### Which pressure gives LiNbS2 (P6_3/mmc) the volume per atom we want

At what pressure does the volume per atom of LiNbS2 (P6_3/mmc) come to 14.94 Å³ (within 0.09 Å³)? To find out, we ran PET-OMat-S calculations in UPET. The available settings are 0, 3, 6 and 12 GPa, and no others can be run.

At 0 GPa, the first calculation gives 16.05 Å³.

So far the result is too high. The physics helps here: pressure lowers the volume per atom. Following that, we go to 6 GPa, which gives 14.99 Å³. This falls inside the tolerance, so the search is finished.